# Adjusting strain along [100] under uniaxial stress to reach a chosen transverse strain in WBr2O2 (Pmma)

Aim of this series: the strain along [100] under uniaxial stress giving WBr2O2 (Pmma) a transverse strain of 0.191 % within 0.020 %, found from runs with rev-vdW-DF2 in VASP. Settings available for the runs: -1, -0.5, +0.5 and +1 %. Nothing in between could be run.

Run 1 was made at +0.5 % and gave -0.100 %. Since the value was too low and a crystal that is stretched in one direction usually shrinks across it, the setting was moved to -0.5 %. That run gave 0.123 %.

From a straight line through the last two points, the target lay at about -0.80 %. At -1 %, the nearest available setting, the result was 0.230 %. Neither -1 % nor -0.5 % gave a result within the tolerance, although the target of 0.191 % fell between them and no setting lay between the two. The nearest result was 0.230 %, from -1 %. Interpolating linearly between them gave an estimate of about -0.82 %.